This brief records a search for the biaxial strain in the (001) plane that brings the minimum direct gap of CsF (rock salt) to 7.695 eV, to within 0.007 eV, using HSE06@PBE as implemented in GPAW 26.7.0. The crystal structures had been relaxed beforehand with r2SCAN. Calculations are available only at the following settings: 0, +0.75, +1.5 and +2.25 %.

A first calculation is made at 0 %, with the result 7.727 eV. An extreme setting was used for the first run, and the resulting value exceeded the target. The remaining settings all lie on one side of it. Of these, +1.5 % came next and gave 7.663 eV. The straight line through the previous two results meets the target at about +0.75 %. Taking the nearest available setting, +0.75 %, the value obtained is 7.697 eV. This meets the target within the tolerance. The search concludes after three runs.